At what strain along [0001] under uniaxial stress does the density of Sc (hcp) reach 3.19 g/cm³ within 0.01 g/cm³? Runs with PBEsol in the unnamed plane-wave code settle this. Calculations are available only at -4.5, -3, -1.5 and 0 %, so the answer must be chosen from these settings.

The first run, at 0 %, gives 3.16 g/cm³.
It is known that stretching a crystal usually lowers its density. The present value is too low, so the search moves to -1.5 % and obtains 3.19 g/cm³.
This meets the target of 3.19 g/cm³ within the tolerance, and no further runs are needed.